**Adjusting biaxial strain in the (0001) plane to reach a specified mean nearest-neighbour distance in LiAlO2 (R-3m)**

The aim is to find the biaxial strain in the (0001) plane at which LiAlO2 (R-3m) has a mean nearest-neighbour distance of 1.9800 Å, within 0.0010 Å. Each run is a WC calculation in SIESTA. Runs are possible at -1, -0.5, 0, +0.5 and +1 % only.

At 0 %, the result is 1.9736 Å. Value too low. The correction follows from the fact that stretching a crystal usually moves its atoms apart, so +1 % is run next and gives 1.9850 Å.

The last two results, joined by a straight line, reach the target at about +0.56 %. At +0.5 %, the nearest available setting, the result is 1.9793 Å. This is within the tolerance, and the search ends after three runs.

The following table gives all runs in the order in which they were carried out.

```
strain (%)  mean nearest-neighbour distance (Å)
0                                        1.9736
1                                        1.9850
0.5                                      1.9793
```